# Finding the biaxial strain in the (100) plane that gives Al4Ga2Sb3As3 (Cm) a set strain normal to the plane

We sought the biaxial strain in the (100) plane at which the strain normal to the plane of Al4Ga2Sb3As3 (Cm) reached 1.6 % to within 0.2 %, using PBEsol calculations in VASP. Only the settings -1.5, -0.75, +0.75 and +1.5 % were accessible to the calculations.

We started at +1.5 %, which gave -1.5 %.

The result so far was too low. It is known that a crystal that is stretched in a plane usually gets thinner across it, so +0.75 % was chosen next and gave -0.7 %.

A straight line through the last two runs reached the target at about -1.41 %. The nearest available setting was -1.5 %, which gave 1.5 %.

This was within the tolerance, and the search ended after three runs.